We require a crystal, from 12 crystals that contain indium, whose minimum direct gap is 1.24 eV (tolerance 0.07 eV). Each candidate is calculated in turn with VASP at the r2SCAN level. Structural relaxation was carried out separately, with PBE, prior to these calculations.

Each candidate's mean atomic mass is known in advance, as shown here.

| candidate | mean atomic mass (u) |
|---|---|
| ScAl2InN4 (P3m1) | 33.7 |
| Y3Al3In2N8 (Cm) | 43.1 |
| AlInO3 (R3c) | 38.0 |
| GaInN2 (P4/nmm) | 53.1 |
| GaInAsP (P3m1) | 72.6 |
| ScAlGaInSe6 (Cm) | 73.0 |
| Al4InAs2P3 (Cm) | 46.6 |
| AlIn5N6 (P3m1) | 57.1 |
| AlInSbP (P3m1) | 73.6 |
| AlIn3N4 (R3m) | 53.4 |
| Ba2In2O5 (Ima2) | 64.9 |
| Sc4In3N7 (R3m) | 44.5 |

In crystals that contain indium, earlier calculations show the minimum direct gap tending to be smaller when the mean atomic mass is higher. Candidates are chosen with this in mind. Sc4In3N7 was calculated first and gives 1.80 eV. Being too high, this points towards a higher mean atomic mass. The candidate AlIn3N4, with a mean atomic mass of 53.4 u, gives 0.38 eV. The straight line through the two latest results meets the target at a mean atomic mass of about 48.0 u. Among the remaining crystals Al4InAs2P3, with 46.6 u, is closest, and its result is 1.75 eV. The last two results, joined by a straight line, point to a mean atomic mass of about 49.1 u. GaInN2, with 53.1 u, is the closest remaining candidate and gives 1.24 eV. This crystal fits the target, and the search stops here.